This section determines the biaxial strain in the (001) plane at which the minimum optical phonon frequency of Li2PtH6 (Fm-3m) reaches 137.14 cm⁻¹, within 5.00 cm⁻¹, using PBEsol calculations in the unnamed code. Calculations are available only at the settings 0, +1.2, +2.4 and +3.6 %.

The opening run is made at +3.6 % and gives 128.51 cm⁻¹. The value from the first run, made at the end of the available range, is too low. The search accordingly moves to the settings that remain on one side, beginning with +2.4 %, which gives 151.62 cm⁻¹. The search ends without a setting that satisfies the tolerance. The results for +2.4 % and +3.6 %, adjacent among the available settings, bracket the target of 137.14 cm⁻¹ without falling within the tolerance of it. The closest result is 128.51 cm⁻¹, obtained with +3.6 %. A straight line between the two results meets the target near +3.2 %.